The question is which of 15 crystals of space group I-4 has a band gap of 3.28 eV, within 0.20 eV. Candidates were calculated one after another with HSE06 using VASP. The geometries were taken from an earlier relaxation with PBEsol.

The following table gives the known mean atomic mass of every candidate.

| candidate | mean atomic mass (u) |
|---|---|
| ZnCdSn2As4 | 89.36 |
| SrCaTiPbO6 | 47.88 |
| AlInHgSe4 | 94.04 |
| Al4GaAs5 | 55.23 |
| BaSrWMoO8 | 52.73 |
| HfSnSe4 | 102.18 |
| NaBeAgSnSe4 | 71.81 |
| MgGaInTe4 | 102.75 |
| ScTaGe2O8 | 41.60 |
| GeSnS4 | 53.26 |
| MgAg2SiTe4 | 97.32 |
| HfSi5N8 | 30.78 |
| BeSe4S | 59.49 |
| MgGa2Se4 | 68.52 |
| Li2AlInTe4 | 83.26 |

The selection was guided by earlier results for crystals of space group I-4, in which a higher mean atomic mass is mostly accompanied by a smaller band gap. The calculation for BaSrWMoO8, taken first, gave 5.52 eV. The target having been exceeded, Li2AlInTe4 was chosen for its higher mean atomic mass of 83.26 u. Its calculation gave 2.64 eV. By a linear estimate from the two latest results, the target corresponds to a mean atomic mass of about 76.48 u. The closest remaining candidate, NaBeAgSnSe4 at 71.81 u, yielded 1.11 eV. Contrary to expectation, the result for NaBeAgSnSe4 lies further from the target, so the mean atomic mass alone is not decisive. Further candidates were then calculated. As the value fell short of the target, Al4GaAs5, whose mean atomic mass is lower at 55.23 u, was calculated next and gave 2.13 eV. This result is too low, so a candidate with a lower mean atomic mass was taken next: GeSnS4, with a mean atomic mass of 53.26 u. It gave 3.14 eV. Since the result corresponds to the target of 3.28 eV, this crystal was taken as the one sought.